## Ta2NbRu3 (P4/mmm): finding the shear strain between [100] and [001] that gives a wanted mean nearest-neighbour distance

This entry tracks a search for the shear strain between [100] and [001] that brings the mean nearest-neighbour distance of Ta2NbRu3 (P4/mmm) to 2.6853 Å, within 0.0009 Å, using PBEsol calculations in VASP. Calculations are available only at the following settings: 0, +0.75, +1.5 and +2.25 %.

Starting from +1.5 %, the first result is 2.6734 Å. The value is below the target. With only one point the direction is not yet known, so we tried 0 % next and got 2.6852 Å. That meets the target within the tolerance, which ends the search after two runs.